We look among 10 crystals that contain cobalt for one with a net spin moment per atom of 1.187 μB, within 0.040 μB. The candidates are calculated one after the other with MS2, using VASP. Before these calculations, the structures were relaxed with PBE. For each candidate, the density of states near the Fermi level is already known from previous calculations. These values are collected below.

```
candidate           DOS within 0.2 eV of the Fermi level (states/eV per atom)
CoIrSiGe (Pmm2)                                                         0.408
CoNi2PtB2 (Fmm2)                                                        0.591
Nb2Co3Ag (R-3m)                                                         1.018
CoRh (R-3m)                                                             1.285
CoRh (CsCl type)                                                        0.646
InCoAu2Sn (P3m1)                                                        0.531
Al2CoCu2 (R3m)                                                          0.511
FeCoNi3Pt3 (P-4m2)                                                      0.502
FeCoB2 (Amm2)                                                           0.545
AlCo2Ni (P-6m2)                                                         0.700
```

For crystals that contain cobalt, previous results indicate that the net spin moment per atom is mostly larger where the density of states near the Fermi level is higher. The search makes use of this when choosing the next crystal. We start with AlCo2Ni. Its net spin moment per atom is 0.919 μB. Since the value falls short of the target, the next candidate should have a higher density of states near the Fermi level. This is Nb2Co3Ag, at 1.018 states/eV per atom, which yields 0.819 μB. The result for Nb2Co3Ag runs against the expected tendency and moves away from the target. Other things besides density of states near the Fermi level must play a part, so the search continues. As the result lies below the target, the next choice is CoRh (R-3m), with a higher density of states near the Fermi level of 1.285 states/eV per atom. It gives 1.211 μB. Since this agrees with 1.187 μB, the crystal sought has been found, after three runs.